Worked exercise: using SevenNet-0 in SevenNet, determine the share of La replaced by Bi for which the density of LaInO3 (Pnma) equals 7.73 g/cm³ to within 0.09 g/cm³. Only the settings 0, 25, 50, 75 and 100 % can be computed. Intermediate values are not available.

The first run, at 25 %, gives 7.34 g/cm³. Since the result is too low and its trend is not yet known, a second calculation is carried out at 75 %, giving 8.21 g/cm³.

Drawing a straight line through the two most recent results, we expect the target near 47 %. We therefore run at 50 %, the closest setting to hand, and obtain 7.78 g/cm³. We are within the tolerance, so the search is complete.